Using VASP 6.6.1 with PBEsol, we determine the share of As replaced by P at which the mean nearest-neighbour distance of GaAlAs2 (Pmn2_1) comes to 2.389 Å, allowing a tolerance of 0.005 Å. Runs are limited to 0, 25, 50, 75 and 100 %, and no intermediate settings are available.

The initial calculation at 75 % yields 2.371 Å.

The value falls short of the target. Since one run alone does not indicate the direction, we try 25 % next and obtain 2.411 Å.

The last two results define a straight line that meets the target at about 53 %. At 50 %, the nearest setting available, the value is 2.392 Å.

The target value is thus reached within the tolerance, and the search ends at this point.